I searched 12 crystals that contain tin for an elastic constant C33 of 127.3 GPa, allowing 6.0 GPa. The calculations were made with PET-OMat-S in UPET 0.3.1, one candidate after another. The table below lists the volume per atom of each candidate, as known from earlier calculations.

<table>
<tr><th>candidate</th><th>volume per atom (Å³)</th></tr>
<tr><td>AuSn (NiAs type)</td><td>23.863</td></tr>
<tr><td>Mn3Cu3Sn2 (P4mm)</td><td>14.592</td></tr>
<tr><td>Li6CoSn2 (P-62m)</td><td>17.871</td></tr>
<tr><td>CsRbSn2Br6 (P4/mmm)</td><td>40.841</td></tr>
<tr><td>Ti3Nb3SnSb (R3)</td><td>18.388</td></tr>
<tr><td>CoCu2AuSn4 (P3m1)</td><td>19.651</td></tr>
<tr><td>WSnS4 (P-4m2)</td><td>21.329</td></tr>
<tr><td>BaFe2SnO6 (P4/mmm)</td><td>12.328</td></tr>
<tr><td>Mn3Ni3Sn2 (P4mm)</td><td>13.825</td></tr>
<tr><td>CoNiSn (P3m1)</td><td>13.840</td></tr>
<tr><td>PtIr3Sn4 (R3)</td><td>18.703</td></tr>
<tr><td>SiSn (P6_3mc)</td><td>27.977</td></tr>
</table>

In earlier results for crystals that contain tin, the volumes per atom and elastic constants C33 mostly move in opposite directions, a larger volume per atom going with a lower elastic constant C33. I used this when choosing among the candidates. I began with Mn3Ni3Sn2, whose elastic constant C33 came out as 169.6 GPa. The result being too high, the next candidate was Ti3Nb3SnSb, which has a larger volume per atom (18.388 Å³). It gave 163.9 GPa. Since this exceeds the target, I turned to a crystal with a larger volume per atom, namely AuSn (23.863 Å³), and obtained 127.2 GPa. That result identifies the crystal I was looking for, and no further candidates were examined.